We require a crystal, from 11 crystals that contain germanium, whose refractive index is 1.9 (tolerance 0.1). Each candidate is calculated in turn with Quantum ESPRESSO at the PBEsol level.

Previous calculations provide the band gap for each candidate, as follows.

| candidate | structure | band gap (eV) |
|---|---|---|
| HfGe3O8 | Cmmm | 1.853 |
| Zn3Si2GeN6 | C2/m | 1.551 |
| TiGeO4 | P321 | 3.759 |
| Ge5SnC6 | P31m | 2.163 |
| HfPdGe | half-Heusler | 0.584 |
| Ge2SiN4 | spinel | 1.647 |
| Mg2GeO4 | spinel | 3.238 |
| Ge2SiN4 | Imma | 2.309 |
| MgGeO3 | Cmcm | 2.773 |
| GeO2 | P6_322 | 3.292 |
| HfSi4GeN8 | F-43m | 2.952 |

For crystals that contain germanium, previous results indicate that the refractive index is mostly lower where the band gap is larger. The choice of the next candidate follows this trend.

TiGeO4 was calculated first and gives 1.7.

The value falls short of the target. We therefore moved to GeO2, whose band gap is smaller at 3.292 eV, and obtained 1.6.

The result for GeO2 does not follow the trend with band gap, so the band gap is clearly not all that counts. Next comes HfSi4GeN8, chosen for its smaller band gap of 2.952 eV because the last result was too low, and it yields 2.5.

The straight line through the two latest results meets the target at a band gap of about 3.179 eV. Among the remaining crystals Mg2GeO4, with 3.238 eV, is closest, and its result is 1.9.

The result lies within tolerance of the target of 1.9, so the search closes with this crystal.